### Volume per atom of HfTi7O16 (P1) as a function of strain along [001] under uniaxial stress

This section determines the strain along [001] under uniaxial stress at which the volume per atom of HfTi7O16 (P1) reaches 11.033 Å³, within 0.005 Å³, using PET-MAD-S 1.6 calculations in UPET 0.3.1. Calculations are available only at the settings -2, -1, 0, +1 and +2 %.

The opening run is made at 0 % and gives 11.009 Å³. It is known that stretching a crystal usually gives it more volume. As the result so far is too low, the search moves to +2 %, where the value is 11.059 Å³.

The last two runs, joined by a straight line, point to roughly +1.0 %. At +1 %, the closest setting that can be used, the result is 11.034 Å³. This value lies within the tolerance of the target, so the search stops here.